Results of the maximum gap near the Fermi level search over point defects in crystals that contain germanium

Which of the 10 point defects in crystals that contain germanium has a maximum gap near the Fermi level of 1.755 eV, give or take 0.060 eV? I checked one candidate at a time with r2SCAN calculations in VASP 6.6.1.

For each candidate, the distance to the site's neighbours is known from previous calculations:

| candidate | crystal structure | defect | mean distance to neighbours (Å) |
|---|---|---|---|
| Si5Ge7 | R3 | P-doped, cell of 24 atoms | 2.38 |
| Ca2Ge | Pnma | 12.5% As | 3.23 |
| GeO2 | rutile | 6.25% F | 2.07 |
| Ge2TeSe | R3m | Br-doped, cell of 28 atoms | 3.13 |
| GeSnSb4Te8 | – | As-doped, sheet, cell of 28 atoms | 2.95 |
| GeN2 | Pa-3 | O-doped, cell of 24 atoms | 1.95 |
| Si3Ge | Pmc2_1 | In-doped, cell of 32 atoms | 2.54 |
| SiGe3O8 | Cmmm | N-doped, cell of 24 atoms | 1.88 |
| SiGe | I-4m2 | In-doped, cell of 30 atoms | 2.57 |
| ZrGe3O8 | Immm | Hf-doped, cell of 24 atoms | 2.05 |

Among point defects in crystals that contain germanium, a larger distance to the site's neighbours has mostly gone with a smaller maximum gap near the Fermi level in earlier results. That steered which candidate I picked next. First up was O-doped GeN2, with a result of 1.252 eV. To bring the value up, I chose N-doped SiGe3O8, with a smaller distance to the site's neighbours of 1.88 Å, and it gave 1.800 eV. Since this is within the tolerance, this crystal is the answer, found after two runs.